The pressure is sought at which the band gap of MgZn2O3 (P3m1) comes to 1.45 eV, within 0.01 eV. The band gap is calculated with PBE in SIESTA 5.4.2. Only the settings 0, 2, 4 and 6 GPa are available for calculation.

First result, at 0 GPa, is 1.38 eV.

Since the first run already sat at an end of the range and came out too low, every remaining candidate lies on one side of it. Next: 4 GPa. Result: 1.45 eV.

This is close enough to the target, and the search ends here after two runs.